For GaAlN2 (P3m1) we seek the biaxial strain in the (0001) plane that brings its minimum direct gap to 4.137 eV, allowing a tolerance of 0.040 eV. The calculations are run with G0W0@PBE in VASP. All geometries were taken from earlier relaxations with PBEsol. The settings at which a run can be made are -2, -1, 0, +1 and +2 %, and none besides.

The first run, at 0 %, gives 4.306 eV. This is too high, and a single run cannot tell us which way to go, so a second run is made at +2 %. It gives 4.022 eV.

A straight line through the last two runs reaches the target at about +1.2 %. The nearest available setting is +1 %, which gives 4.223 eV. No available setting meets the tolerance. The target, 4.137 eV, falls between the results at the neighbouring settings +1 % and +2 %, and the nearer of them is +1 %, giving 4.223 eV. Interpolating linearly between the two, we would reach the target at roughly +1.4 %.